This report follows a search among 10 crystals that contain palladium. The target is a shear modulus of 26.80 GPa within 1.00 GPa, and we calculate each candidate with SevenNet-0 in SevenNet 0.13.0.

Earlier calculations give the volume per atom for each candidate, as the table lists.

| candidate | structure | volume per atom (Å³) |
|---|---|---|
| Sr3CaIn2Pd4 | P1 | 25.70 |
| PdPt2RuGe4 | Pm | 16.54 |
| MnPd | P4/mmm | 15.28 |
| PdPtGe2 | Pmn2_1 | 16.70 |
| CoPdPt | P3m1 | 14.10 |
| Pd3GePb2 | R-3m | 19.69 |
| Pd2Si | antifluorite | 15.79 |
| ZnPd3O4 | Pm-3n | 11.95 |
| CdPd | P4/mmm | 17.60 |
| CoNiPd4Sn2 | Pmmm | 15.43 |

The choice follows a trend from earlier results for crystals that contain palladium: where the volume per atom is larger, the shear modulus is mostly lower.

We start with CoNiPd4Sn2, which gives 40.48 GPa.

To bring the value down, we take CdPd, a crystal with a larger volume per atom of 17.60 Å³. The result is 19.39 GPa.

A linear estimate from the last two results suggests a volume per atom of roughly 16.84 Å³. The closest remaining candidate is PdPtGe2, with 16.70 Å³, whose calculation yielded 19.86 GPa.

The result is too low, so we move to a crystal with a smaller volume per atom: Pd2Si, with 15.79 Å³. It gives 43.52 GPa.

By linear estimate from the last two results, the target lies near a volume per atom of 16.43 Å³. The closest remaining candidate, PdPt2RuGe4 at 16.54 Å³, gives 26.12 GPa.

This is the crystal in question, and the search ends after five runs.